Matching a desired minimum direct gap within a set of crystals of space group Pmn2_1

This section shows how to search a set of 9 crystals of space group Pmn2_1 for a minimum direct gap of 6.073 eV, within 0.200 eV. The minimum direct gap of each candidate is calculated in turn with GLLB-SC in GPAW. Before these calculations were made, the structures were relaxed with PBEsol.

We already know the mean atomic mass of all candidates. It is listed below.

```
candidate   mean atomic mass (u)
LiCuBr2                     57.6
Li3VO4                      17.0
HfTiO4                      48.4
GeSnO4                      42.6
GaAlN2                      31.2
Sr2Ca2SiGe                  59.4
GaAlP2                      39.7
InBAsP                      57.9
InHO2                       37.0
```

Among crystals of space group Pmn2_1, a higher mean atomic mass has mostly gone together with a smaller minimum direct gap in earlier results. This helps us decide which candidate to try next.

1. The first candidate is GaAlP2, with a calculated minimum direct gap of 2.488 eV.
2. The result falls short of the target. Following the rule of thumb, we move to a lower mean atomic mass and calculate GaAlN2, whose mean atomic mass is 31.2 u. The result is 4.662 eV.
3. Because this is too low, the next run is for Li3VO4, a crystal with a lower mean atomic mass (17.0 u). It yields 6.076 eV.

This crystal therefore meets the target of 6.073 eV, and the search is complete. It took three runs.